Goal for Al2AsP (R3m): find the biaxial strain in the (0001) plane that gives a mean nearest-neighbour distance of 2.428 Å, to within 0.001 Å. Runs are done in UPET at the PET-OMat-S level. Calculations are limited to 0, +1.2, +2.4 and +3.6 %.

Starting at 0 %, the calculation gives 2.410 Å. Stretching a crystal usually moves its atoms apart. With the value too low, that points to +1.2 % as the next setting. Result: 2.420 Å. Drawing a straight line through the two latest results points to roughly +2.2 %. At +2.4 %, the nearest setting, the value is 2.428 Å. Close enough to 2.428 Å. Stopped after three runs.